We want the mean nearest-neighbour distance of Sn (diamond) to come to 2.8016 Å, within 0.0020 Å, and ask which biaxial strain in the (001) plane achieves this. The answer comes from GFN1-xTB calculations in tblite. The choice is restricted to -3, -1.5, 0, +1.5 and +3 %, since these are the only settings at which a run can be made.

The search opens with a run at 0 %, which gives 2.8174 Å.

So far the value is too high. Physics gives a clear hint here: stretching a crystal usually moves its atoms apart. Following that hint, we move to -1.5 % and obtain 2.8085 Å.

A straight line through the last two runs reaches the target at about -2.7 %. The nearest setting available is -3 %, which gives 2.8005 Å.

The search is finished, since this value is close enough to 2.8016 Å. It took three runs.